# Step by step: reaching a chosen electron affinity in B2PN (single layer) by changing the biaxial strain in its plane

Using PBEsol in VASP, we calculate the electron affinity of B2PN (single layer) at several settings of the biaxial strain in its plane, looking for the one that gives 3.07 eV within 0.02 eV. Runs are available at -3, -1.5, 0, +1.5 and +3 % and at no other settings.

To begin, we try 0 %. The result is 3.24 eV. Since the value is too high and one run gives no direction, we probe at +3 %. This gives 3.40 eV. A straight line through the last two runs reaches the target at about -3.2 %. The nearest available setting is -3 %, which gives 3.08 eV. This lies within the tolerance, so we are done.

It helps to collect all the runs in one place, so the table below gives them in the order they were made.

```
strain (%)  electron affinity (eV)
0                             3.24
3                             3.40
-3                            3.08
```